Using PBE in VASP, we search for the biaxial strain in the (0001) plane that brings the minimum direct gap of GaPO4 (P3_121) to 4.429 eV, accepting any result within 0.008 eV. Only the settings -2.4, -1.2, 0, +1.2 and +2.4 % are available for runs.

At -1.2 %, the starting point, the result is 4.554 eV. The value is above the target. With only one point we cannot yet see the direction, so the next run was at +1.2 %, giving 4.488 eV. Drawing a straight line through the last two results puts the target at roughly +3.3 %. The next run was therefore at +2.4 %, the nearest available setting, and gives 4.431 eV. This result is inside the tolerance, so the search is complete.